The search covers 11 films that contain indium and looks for an ionisation energy of 5.0 eV within 0.1 eV. Each candidate is calculated in turn with PBE in Quantum ESPRESSO.

From earlier calculations, the candidates have the following values of band gap:

| candidate | crystal structure | film | band gap (eV) |
|---|---|---|---|
| KInTe2(101) | I4/mcm | 11.4 Å | 1.3 |
| In2Se3(100) | Imm2 | 4.2 Å | 1.8 |
| AlGaInP3(11-20) | P3m1 | 4.0 Å | 2.0 |
| AlIn3P4(010) | Cm | 10.3 Å | 1.2 |
| Sc2AlInN4(11-20) | P3m1 | 6.9 Å | 1.5 |
| AlIn2As2P(010) | Cm | 8.4 Å | 1.3 |
| AlIn2N3(100) | Cmc2_1 | 5.1 Å | 0.3 |
| Ga2InP3(110) | Cmc2_1 | 7.8 Å | 1.8 |
| In5Sb2As2P(11-20) | R3m | 8.9 Å | 0.8 |
| AlGa3InAs5(010) | Cm | 8.3 Å | 1.1 |
| AlIn4As5(11-20) | R3m | 8.6 Å | 0.9 |

Earlier results for films that contain indium indicate that those with a larger band gap mostly have a higher ionisation energy, and the search uses this.

1. Run 1: In5Sb2As2P(11-20), giving 4.8 eV.
2. To raise the result, AlGa3InAs5(010) is tried, with a larger band gap of 1.1 eV. It gives 5.0 eV.

This crystal is the match, found after two runs.